The question here is at which biaxial strain in the (100) plane the volume per atom of Al2Ni (C2/m) reaches 13.46 Å³, within 0.02 Å³. We answer it with PBEsol calculations in SIESTA 5.4.2. The available settings are limited to -1.5, -0.75, 0, +0.75 and +1.5 %.

Our first try is at 0 %, which gives 13.33 Å³. Our current value is too low, and stretching a crystal usually gives it more volume. The search therefore moves to +1.5 %, which gives 13.60 Å³. A linear estimate from the last two runs points to about +0.72 %. The nearest setting we can use is +0.75 %, and it gives 13.46 Å³. The result is close enough to the target, so we are done after three runs.

For reference, here are all of these runs again, in the order they were carried out.

```
strain (%)  volume per atom (Å³)
0                          13.33
1.5                        13.60
0.75                       13.46
```